Calculations with PBEsol in VASP are used to search 11 crystals that contain mercury for an effective electron mass of 0.30 mₑ, within 0.01 mₑ. One candidate is calculated at a time. For each candidate, the band gap is already known from previous calculations and is listed below.

| candidate | band gap (eV) |
|---|---|
| CaZnHgTe3 (P3m1) | 0.40 |
| CsYHgS3 (Cmcm) | 1.96 |
| Ga2HgS4 (Ama2) | 0.64 |
| Mg3HgSeS3 (Pm) | 1.31 |
| Na2HgI4 (I-4) | 2.23 |
| Mg2Cd2HgSe5 (R3m) | 0.40 |
| GaInHgSe4 (I-4) | 0.71 |
| Mg3Cd4HgSe4S4 (P3m1) | 1.16 |
| MgCdHgTe3 (Imm2) | 0.59 |
| Ba2CdHgO4 (Pmn2_1) | 0.62 |
| MgCd4HgSe3S3 (Cm) | 0.68 |

Earlier results for crystals that contain mercury show that those with a larger band gap mostly have a larger effective electron mass. This guides the choice of the next candidate. The initial candidate is Mg2Cd2HgSe5, which gives 0.06 mₑ. To raise the result, the next crystal has a larger band gap: CsYHgS3, at 1.96 eV. Its calculation gives 0.31 mₑ. This crystal meets the target of 0.30 mₑ within the tolerance and is the one sought.